Here we search 11 crystals that contain bismuth for one with a mean nearest-neighbour distance of 1.73 Å, with a tolerance of 0.06 Å. Each step is a PBEsol calculation in Quantum ESPRESSO 7.5 for a single candidate.

Before starting, it helps to list what we already know: the mean atomic mass of every candidate.

| candidate | mean atomic mass (u) |
|---|---|
| Pt2Bi3P (P2_1) | 174.68 |
| AgBi (P4/mmm) | 158.43 |
| LaScAlBiO6 (Pm) | 51.58 |
| KBi2 (I4_1/amd) | 152.35 |
| AgBiTe2 (R-3m) | 143.01 |
| TaVBi2O8 (P2/c) | 64.82 |
| LaYScBiO6 (Pm) | 57.77 |
| GaIn4Bi2P3 (Imm2) | 103.99 |
| Ni2AuBi (F-43m) | 130.83 |
| BiPO4 (Cmcm) | 50.66 |
| SrBi3 (Cu3Au type) | 178.64 |

For crystals that contain bismuth, earlier results suggest that a higher mean atomic mass usually goes with a larger mean nearest-neighbour distance. This helps us decide which candidate to try.

The first candidate is Ni2AuBi, and its mean nearest-neighbour distance comes out as 2.76 Å. Too high. The next candidate should have a lower mean atomic mass, so we take BiPO4, at 50.66 u, and get 1.69 Å. This lies within the tolerance, so the search ends with this crystal.